Selection of crystals that contain indium by band gap

The search looked for a band gap of 0.46 eV, within 0.04 eV, among 14 crystals that contain indium. Each candidate was calculated in turn in GPAW 26.7.0 at the PBE+D3 level. All crystals were taken in structures that had already been relaxed with PBE+D3(BJ).

Each candidate's mean atomic mass had been known before the search and is given here.

```
candidate    structure  mean atomic mass (u)
GaInS2             R3m                 62.17
GaIn3Se2S2        P3m1                 79.53
In4Se3S           P3m1                 91.03
In2SbBr          P-6m2                107.83
GaInTe2          P-6m2                109.94
In4Au3Sn          P4mm                146.11
GaIn3Te2Se2         Cm                103.42
In2BrClO2         Pmm2                 62.83
GaInSe2         Pmn2_1                 85.62
Ga3InTe4          P3m1                104.30
In2SbBr             Cm                107.83
GaInTeSe           R3m                 97.78
InSb3Te6            Cm                124.57
Ga3InTeSe3        P3m1                 86.06
```

Among crystals that contain indium, a higher mean atomic mass had mostly gone with a smaller band gap in earlier results. The choice was guided by this.

The search began with In4Au3Sn, which gave 0.00 eV. A candidate with a lower mean atomic mass was needed because the result was too low. InSb3Te6, with 124.57 u, gave 0.00 eV. Since the value fell short of the target, the next candidate was Ga3InTe4, with a lower mean atomic mass of 104.30 u. Its result was 0.23 eV. From the last two results, a straight line gave a mean atomic mass of about 84.03 u for the target. GaInSe2, at 85.62 u, was the nearest remaining crystal and gave 0.48 eV. This was the crystal sought, and the search ended after four runs.